The aim here is a density of 11.731 g/cm³ for TaP (I4_1md), to within 0.040 g/cm³, by adjusting the pressure. Each trial is a calculation with PET-OMAD-S in UPET. It helps to keep in mind that the calculations cover just 0, 2, 4 and 8 GPa, and nothing beyond these settings.

At 0 GPa, the starting point, the result is 11.387 g/cm³. With the current result too low, physics offers a clear hint: pressure raises the density. Following that hint, the search moves to 4 GPa, which gives 11.608 g/cm³. A linear estimate from the last two runs puts the target near 6.2 GPa. The nearest setting we can use is 8 GPa, and it yields 11.816 g/cm³. The target of 11.731 g/cm³ lies between the results for 4 GPa and 8 GPa, two neighbouring settings, but neither of them comes within the tolerance. The closer of the two is 8 GPa, with 11.816 g/cm³. A straight line drawn between the two results would reach the target at about 6.4 GPa.